Matching a set mean nearest-neighbour distance within crystals of space group P4/mmm

The aim is to find, among 14 crystals of space group P4/mmm, one with a mean nearest-neighbour distance of 2.1648 Å, within 0.0300 Å. Candidates are calculated one by one with LDA in Quantum ESPRESSO. The following table gives the known mean atomic mass of every candidate.

| candidate | mean atomic mass (u) |
|---|---|
| Mn3FeNi12 | 57.81 |
| TiCrCN | 31.47 |
| Sr2TaBiO6 | 66.12 |
| TiNbCN | 41.70 |
| Ti2AlRu | 55.95 |
| SrCuO2 | 45.79 |
| Ta3Nb | 158.94 |
| Ca2SeO | 43.78 |
| YPbS2 | 90.06 |
| Pb2TeS | 143.51 |
| Mg4GeSn | 48.09 |
| Ca2TiSnO6 | 34.27 |
| BaZrSeO2 | 67.90 |
| CaMgF4 | 23.40 |

Among crystals of space group P4/mmm, a higher mean atomic mass mostly goes with a larger mean nearest-neighbour distance, according to earlier results. The search uses this. The first candidate is Sr2TaBiO6, with a calculated mean nearest-neighbour distance of 2.2019 Å. This is too high, so the next candidate has a lower mean atomic mass: Mn3FeNi12, with 57.81 u. It gives 2.4372 Å. Contrary to the rule of thumb, Mn3FeNi12 is further from the target than the previous candidate. The mean atomic mass is not the only factor. Since the value is above the target, a candidate with a lower mean atomic mass follows: CaMgF4, at 23.40 u. Result: 2.1778 Å. It matches the target of 2.1648 Å. Search complete after three runs.